# Finding a crystal with a target elastic constant C33 among crystals that contain hafnium

Our question is which of 10 crystals that contain hafnium has an elastic constant C33 of 249 GPa, allowing a tolerance of 10 GPa. We calculate the elastic constant C33 with PET-OMat-S in UPET 0.3.1, one candidate after another. Before we start, it helps to look at what earlier calculations tell us. The following table gives the formation energy for each candidate.

```json
[
  {"candidate": "Hf6Sn2B", "structure": "P-62m", "formation energy (eV/atom)": -0.365},
  {"candidate": "Hf4Mo2BN", "structure": "P-3m1", "formation energy (eV/atom)": -0.377},
  {"candidate": "ZrHf2MoN4", "structure": "P4mm", "formation energy (eV/atom)": -1.423},
  {"candidate": "HfTa2N3", "structure": "P-6m2", "formation energy (eV/atom)": -1.080},
  {"candidate": "HfCrN2", "structure": "P3m1", "formation energy (eV/atom)": -0.922},
  {"candidate": "Zr5HfN6", "structure": "P-6m2", "formation energy (eV/atom)": -1.769},
  {"candidate": "Hf3Co3Si2Ge", "structure": "P-6", "formation energy (eV/atom)": -0.738},
  {"candidate": "Hf2NiRuSi2", "structure": "R-3m", "formation energy (eV/atom)": -0.350},
  {"candidate": "HfNiSi4", "structure": "R-3m", "formation energy (eV/atom)": -0.351},
  {"candidate": "Zr2Hf3N5", "structure": "R-3m", "formation energy (eV/atom)": -1.814}
]
```

To choose among the candidates, we rely on earlier results for crystals that contain hafnium. In those, a higher formation energy has mostly been accompanied by a lower elastic constant C33.

The first candidate is ZrHf2MoN4, and the calculation gives an elastic constant C33 of 507 GPa.

To bring the value down toward the target, we pick a crystal with a higher formation energy, namely Hf4Mo2BN with −0.377 eV/atom. It yields 246 GPa.

That is close enough to 249 GPa, which makes this crystal the one we wanted. We needed two runs to find it.